We have 10 crystals of four elements to choose from. We want one with a Debye temperature of 239.48 K, give or take 7.00 K. Each candidate is calculated in turn with PET-OMat-S in UPET 0.3.1.

The table below lists the volume per atom for every candidate, taken from earlier calculations.

| candidate | structure | volume per atom (Å³) |
|---|---|---|
| HfTiMo2Si4 | Pm | 15.11 |
| MnFe3Pd2Pt2 | Pmmm | 14.06 |
| Al6CoPtRh4 | P4/mmm | 13.42 |
| Li2La2Si2Pb | Cmc2_1 | 23.36 |
| Ga4In2Sb3As3 | P3m1 | 28.89 |
| Zn3Cd5SeS7 | P3m1 | 24.32 |
| Co6Ni2SiGe3 | P3m1 | 11.42 |
| NbPdW2Si5 | Cm | 14.49 |
| MgZn2SeS2 | P3m1 | 22.31 |
| VPd2PtSi4 | Pm | 14.79 |

Among crystals of four elements, a larger volume per atom mostly goes with a lower Debye temperature, according to earlier results. That helps us pick the next candidate.

The first candidate is VPd2PtSi4. Its Debye temperature comes out as 362.87 K.

The result is too high. We move to a larger volume per atom and take Zn3Cd5SeS7 (24.32 Å³). It gives 245.91 K.

That is close enough to 239.48 K. This crystal is the one we wanted.